## Searching crystals that contain carbon for a target formation energy

This search covers 11 crystals that contain carbon. The goal is a formation energy of 0.54 eV/atom, within 0.04 eV/atom. Each candidate is calculated in turn with PBE in the unnamed code.

For reference, the table gives the volume per atom of all candidates. The numbers are from earlier calculations.

```
candidate,volume per atom (Å³)
TiTa2CN2 (Pm),11.4
NbSiC2 (P3m1),12.4
Ag2CS3 (Cmc2_1),20.4
Si2GeSn2C3 (Cm),16.2
Si8GeC7 (Pm),11.5
Al4SiC2 (R-3m),14.3
Si2GeSn3C4 (P1),15.6
Co8CN (Fm-3m),10.4
HfSiSnC (P3m1),19.1
Si14GeC (P-42m),19.1
Nb3VC2 (P3m1),13.4
```

The choice of candidate relies on earlier results for crystals that contain carbon. In those results, the formation energy is mostly higher where the volume per atom is larger.

Candidate one is Si2GeSn3C4. Its calculated formation energy is 0.48 eV/atom.

This lies below the target. Next is Si2GeSn2C3, whose volume per atom is larger, at 16.2 Å³. Its result is 0.56 eV/atom.

The search is complete after two runs. This crystal meets the target.